## Matching a wanted band gap within crystals that contain gallium

The task is to find a band gap of 1.8 eV, within 0.1 eV, among 12 crystals that contain gallium. Candidates are calculated one at a time using r2SCAN in GPAW. Before these calculations, all structures were relaxed with a different method, PBEsol.

The following table gives the known mean atomic mass for all candidates.

| candidate | mean atomic mass (u) |
|---|---|
| GaB2P3 (P3m1) | 30.7 |
| Al2GaIn3N6 (P31m) | 46.0 |
| Al2Ga2In4Sb3As5 (Amm2) | 87.0 |
| Sr4Ta2AlGaO12 (P4/m) | 50.1 |
| Li3AlGaInO6 (Cm) | 27.4 |
| YAl2Ga2InN6 (Cm) | 40.1 |
| Ga3Co (P4_2/mnm) | 67.0 |
| AlGa2As2P (Imm2) | 57.9 |
| Ga6AsN5 (P31m) | 46.9 |
| AlGa5Bi6 (P3m1) | 135.8 |
| Ga5SbAs6 (P31m) | 76.7 |
| Al3Ga3AsP5 (Cm) | 43.3 |

For crystals that contain gallium, earlier results link a higher mean atomic mass to a smaller band gap in most cases. Candidates are picked with this in mind. The first candidate is YAl2Ga2InN6, and its band gap comes out as 2.1 eV. To bring the value down, the next candidate has a higher mean atomic mass. This is Ga6AsN5 at 46.9 u, giving 1.5 eV. Linear estimate from the last two results: a mean atomic mass of about 43.5 u. The nearest remaining candidate, Al3Ga3AsP5 at 43.3 u, gives 1.8 eV. This is within the tolerance, so this crystal is the one sought.